# Which biaxial strain in the (001) plane brings GaCu6Sn (Pmm2) to the desired volume per atom

The task was to determine the biaxial strain in the (001) plane that brings the volume per atom of GaCu6Sn (Pmm2) to 12.990 Å³ within 0.020 Å³. I used PET-OMAD-S in UPET for this. Please keep in mind that the runs are restricted to -1.6, -0.8, 0, +0.8 and +1.6 %.

I began at 0 %, which gave 12.911 Å³.

With the result too low, I relied on the fact that stretching a crystal usually gives it more volume. That points towards +0.8 %, which gave 13.000 Å³. As this is within the tolerance, no further runs were needed. The search took two runs in total.